A target effective electron mass among crystals that contain zinc

The task is to find, among 10 crystals that contain zinc, a crystal whose effective electron mass is 0.088 mₑ to within 0.020 mₑ. I run GLLB-SC calculations in GPAW for one candidate after another. All structures come from an earlier relaxation with PBEsol.

The table shows the band gap of the candidates, taken from earlier calculations.

```
candidate,structure,band gap (eV)
ZnCO3,R-3c,6.4
Mg3ZnCd2Se6,P1,2.9
CdZnS2,P-4m2,2.8
ZnCd3Se4,Cm,1.6
ZnF2,P3_121,7.4
ZnCd6S7,Cm,2.5
ZnCd2F6,Immm,6.2
Zn2Pb2Te2SeS,P3m1,1.4
Zn3CdTe4,P-43m,1.8
MgZnCd2Te4,I-4,2.2
```

Within crystals that contain zinc, the earlier data show that a larger band gap usually means a larger effective electron mass. This guides which crystal I look at next. For ZnCd6S7, the first crystal I calculate, the result is 0.174 mₑ. The result lies above the target. Next I take ZnCd3Se4, with a smaller band gap of 1.6 eV, and obtain 0.105 mₑ. This crystal meets the requirement, so no further candidates need to be checked.